# Crystals of the Cu3Au type screened by elastic constant C12

Which of 10 crystals of the Cu3Au type has an elastic constant C12 of 101.84 GPa, within 7.00 GPa? The elastic constant C12 is calculated with PET-OMAD-S in UPET 0.3.1, one candidate at a time.

The table below gives the mean nearest-neighbour distance of every candidate, taken from earlier calculations.

\begin{tabular}{lr}
\hline
candidate & mean nearest-neighbour distance (Å) \\
\hline
Cd3Au & 3.00 \\
Mg3Sb & 3.17 \\
Au3Pb & 3.03 \\
HfIr3 & 2.77 \\
Ag3Hg & 2.91 \\
Li3As & 2.75 \\
TiPd3 & 2.73 \\
LaPb3 & 3.47 \\
ZrIr3 & 2.78 \\
TiIr3 & 2.71 \\
\hline
\end{tabular}

For crystals of the Cu3Au type, earlier results show that the elastic constant C12 is mostly lower where the mean nearest-neighbour distance is larger. This helps in choosing which candidate to try.

First comes TiIr3, with an elastic constant C12 of 209.24 GPa. The value lies above the target, so the next candidate needs a larger mean nearest-neighbour distance. Au3Pb, with 3.03 Å, gives 106.34 GPa. The result meets the target value 101.84 GPa. This crystal is the one sought, found after two runs.